The search covers 8 films with (11-20) faces, with the aim of finding an electron affinity of 2.66 eV (tolerance 0.05 eV). Candidates were calculated one after another with rSCAN in GPAW 26.7.0. Atomic positions and cell parameters were taken from earlier relaxations with PBEsol.

Values of the band gap from earlier calculations are collected below for all candidates.

| candidate | crystal structure | film | band gap (eV) |
|---|---|---|---|
| InN(11-20) | wurtzite | 5.3 Å | 0.612 |
| Zn3Te2S(11-20) | P3m1 | 6.2 Å | 2.062 |
| GaAlN2(11-20) | R-3m | 8.8 Å | 0.741 |
| SiGe(11-20) | R-3m | 7.9 Å, H-capped | 1.440 |
| GaInP2(11-20) | R3m | 8.0 Å | 1.583 |
| ZnSiCS(11-20) | – | 8 Å, S at the surface | 1.008 |
| InCuTeS(11-20) | R3m | 8.4 Å | 0.361 |
| Ge(11-20) | P6_3/mmc | 4.0 Å, H-capped | 3.018 |

The choice of candidates relied on earlier results for films with (11-20) faces, in which the electron affinity is mostly smaller where the band gap is larger.

Starting with GaAlN2(11-20), the electron affinity comes out as 4.18 eV.

The value lies above the target. Ge(11-20), whose band gap is larger at 3.018 eV, was calculated next and gives 2.63 eV.

This crystal is the one sought, and the search ends after two runs.